Target: a formation energy of −2.67 eV/atom, give or take 0.10 eV/atom. Candidates: 10 crystals of two elements. Method: PBE+D3(BJ) in ABINIT, one crystal per run. For every candidate, the mean nearest-neighbour distance is available from earlier calculations. They are listed below.

| candidate | structure | mean nearest-neighbour distance (Å) |
|---|---|---|
| RbF | CsCl type | 2.960 |
| GaSe | P6_3/mmc | 2.460 |
| SiS2 | P6_3/mmc | 2.356 |
| InS | C2/m | 2.553 |
| P5Br2 | R-3m | 2.483 |
| RbF | rock salt | 2.845 |
| SiC | P6_3mc | 1.882 |
| InSe | P6_3/mmc | 2.660 |
| GaS | R-3m | 2.345 |
| SiSe2 | Ibam | 2.294 |

Earlier results for crystals of two elements show that those with a larger mean nearest-neighbour distance mostly have a lower formation energy. That guides the choice here. The first crystal calculated is InS. Result: −0.60 eV/atom. The result is above the target, so we move to a larger mean nearest-neighbour distance. RbF (CsCl type) has 2.960 Å and gives −2.66 eV/atom. This is the crystal that was sought, with a value matching −2.67 eV/atom.